## Which of the crystals that contain nitrogen has the wanted effective hole mass

The question is which of 8 crystals that contain nitrogen reaches an effective hole mass of 0.40 mₑ within 0.05 mₑ. Each candidate gets its own GLLB-SC calculation in GPAW. The crystal structures were relaxed beforehand with r2SCAN, not with the method used here. Earlier calculations give the following minimum direct gap for the candidates:

\begin{tabular}{lrr}
\hline
candidate & structure & minimum direct gap (eV) \\
\hline
Ga7BN8 & Pm & 3.59 \\
YGaN2 & P-4m2 & 2.75 \\
Al2InN3 & Cmc2\_1 & 3.82 \\
SrGe6N8 & Imm2 & 5.19 \\
CaGeN2 & R-3m & 3.04 \\
ZnCd2WN4 & Pc & 2.72 \\
TaN & I4\_1md & 1.32 \\
Mg2SiGeN4 & Pc & 5.91 \\
\hline
\end{tabular}

The choice is guided by earlier results for crystals that contain nitrogen, where a larger minimum direct gap has mostly come with a larger effective hole mass.

The first candidate is Mg2SiGeN4, and its effective hole mass comes out as 1.98 mₑ. That is too high, so I take a crystal with a smaller minimum direct gap: ZnCd2WN4, with 2.72 eV. It gives 1.39 mₑ. The result is too high. Next is TaN, whose minimum direct gap is smaller at 1.32 eV, and it gives 0.22 mₑ. After three runs, I have not found a suitable crystal. The results and the search rule place the wanted minimum direct gap between 1.32 eV and 2.72 eV, and no remaining candidate lies there. TaN came closest, with 0.22 mₑ.